The search for a specified Young's modulus among crystals of two elements

We look among 17 crystals of two elements for one with a Young's modulus of 220.8 GPa, within 20.0 GPa. The candidates are calculated one after the other with PBE, using the unnamed code.

Each candidate's mean nearest-neighbour distance, known from earlier work of this kind, is given in the table that follows.

```
candidate         mean nearest-neighbour distance (Å)
Al2Pt (I4/mmm)                                  2.601
Sc2O3 (R-3c)                                    2.074
Si3N4 (Fd-3m)                                   1.817
BaS (rock salt)                                 3.214
NiSi (P2_13)                                    2.366
ZrO2 (C2/m)                                     2.014
SrCa5 (C2/m)                                    3.936
SiGe11 (P3m1)                                   2.473
WC (wurtzite)                                   1.985
AlIr (CsCl type)                                2.612
Na2Se (P6_3/mmc)                                2.974
YRh (CsCl type)                                 2.972
CoSi (P2_13)                                    2.316
Ge11C (P3m1)                                    2.366
GaN (wurtzite)                                  1.967
NbN (WC type)                                   2.236
PdSe2 (Pa-3)                                    2.499
```

Since earlier results for crystals of two elements show the Young's modulus mostly to be lower when the mean nearest-neighbour distance is larger, the candidates are chosen with this in mind.

The search begins with SrCa5, for which the calculation gives 19.5 GPa. That is too low, so the next candidate is a crystal with a smaller mean nearest-neighbour distance: BaS, whose mean nearest-neighbour distance is 3.214 Å. It gives 61.3 GPa. As the result lies below the target, the next choice is AlIr, with a smaller mean nearest-neighbour distance of 2.612 Å. It gives 240.1 GPa. This crystal is therefore the one we were looking for, and no further candidates need checking.